The search looks for the shear strain between [1-100] and [0001] that brings the mean nearest-neighbour distance of Bi2Te2S (R-3m) to 3.022 Å within 0.001 Å, using rev-vdW-DF2 calculations in VASP. Calculations can be run at 0, +2.25, +4.5 and +6.75 % and at no other settings.

A first run at +6.75 % yields 3.019 Å. The first run used an end of the available range and gave a value below the target. Only settings on one side remain, so +4.5 % is run next. It gives 3.022 Å. This meets the target 3.022 Å within the tolerance. The search ends here, after two runs.